Here the search runs over 11 crystals of space group P3m1. The aim is a shear modulus of 183 GPa, within 5 GPa, and each candidate is calculated separately with PET-MAD-S 1.6 in UPET 0.3.1.

The following table gives, for each candidate, the mean nearest-neighbour distance obtained in earlier calculations.

```
candidate,mean nearest-neighbour distance (Å)
Mg4TeSe3,2.60
LiInS2,2.41
Pb3TeSeS,3.08
Al2In4As3N3,2.21
Si6Ge9Sn,2.42
TiNbB,2.23
CaCd2SbP,2.80
ScAlIn4As6,2.59
WSi3C4,1.89
Nb5MoP3C3,2.31
HfW2MoN4,2.19
```

In earlier results for crystals of space group P3m1, the crystals whose mean nearest-neighbour distance is larger mostly have a shear modulus that is lower. This trend guides the choice.

For Pb3TeSeS, the first candidate, the calculation gives a shear modulus of 23 GPa.

Since the value is too low, the next candidate is HfW2MoN4, with a smaller mean nearest-neighbour distance of 2.19 Å. Its result is 185 GPa.

With this, the crystal that matches the target of 183 GPa has been found.